## Selection among crystals of three elements of a crystal with a prescribed Debye temperature

One of 13 crystals of three elements with a Debye temperature of 293.1 K, within a tolerance of 20.0 K, is sought. The candidates are calculated in turn with PBEsol, using VASP.

The following table gives the mean atomic mass of the candidates, which is available before any calculation is made.

```
candidate	mean atomic mass (u)
ScAl2N3 (P3m1)	23.49
Sr3PN (Pm-3m)	61.57
Mg4HgS5 (R3m)	45.81
Co2NiPt (P4/mmm)	92.91
LiFePt2 (P4/mmm)	113.24
ZrTiSi (P-62m)	55.73
Bi2TeO2 (I4/mmm)	115.51
CaZrO3 (cubic perovskite)	35.86
AuIrSe2 (R-3m)	136.78
KClO3 (R3m)	24.51
Zn5SeS4 (Cm)	53.41
BaCuAs (P-6m2)	91.93
LiOsO3 (R3c)	49.03
```

The choice is guided by a trend seen in earlier results for crystals of three elements: among them, a higher mean atomic mass mostly goes with a lower Debye temperature. For the first candidate, Co2NiPt, the calculation gives 445.5 K. This result is too high, so a crystal with a higher mean atomic mass is taken next: AuIrSe2, with a mean atomic mass of 136.78 u. It gives 201.2 K. If the last two results are joined by a straight line, the target corresponds to a mean atomic mass of about 120.28 u. Among the remaining crystals, Bi2TeO2, at 115.51 u, lies nearest. It yields 244.6 K. Since the value falls short of the target, a candidate with a lower mean atomic mass is chosen, namely LiFePt2 (113.24 u). The calculation yields 294.9 K. The target of 293.1 K is met within the tolerance, and the search among the crystals ends here.